We have 13 crystals of three elements, and we want the one whose minimum direct gap comes to 4.8 eV, give or take 0.1 eV. Each candidate gets its own AM05 calculation in VASP. Before any of this, the structures had already been relaxed with PBEsol.

The table below gives the mean atomic mass of each candidate, which we know in advance.

| candidate | mean atomic mass (u) |
|---|---|
| Ru2SiGe (P2_1) | 76 |
| Si3Ge3N8 (Pm) | 30 |
| CdPb2Te3 (C2) | 152 |
| CsKSe (half-Heusler) | 84 |
| GeSn2N4 (P2_1/m) | 52 |
| Si4SnC5 (I-4) | 29 |
| ScAlO3 (R3c) | 24 |
| CaTiO3 (Pnma) | 27 |
| BaSr2S3 (P-3m1) | 68 |
| Zn4PbSe5 (R3m) | 86 |
| Sr2IN (R-3m) | 79 |
| MgZnO2 (R-3m) | 30 |
| CdPbTe2 (Cm) | 144 |

For crystals of three elements, earlier results suggest that a higher mean atomic mass mostly goes with a smaller minimum direct gap. That tells us which candidate to try. We begin with Si3Ge3N8. The calculation gives 3.3 eV. As the result falls short of the target, ScAlO3, with a lower mean atomic mass of 24 u, is calculated next and gives 4.8 eV. This is the one, so we stop the search here.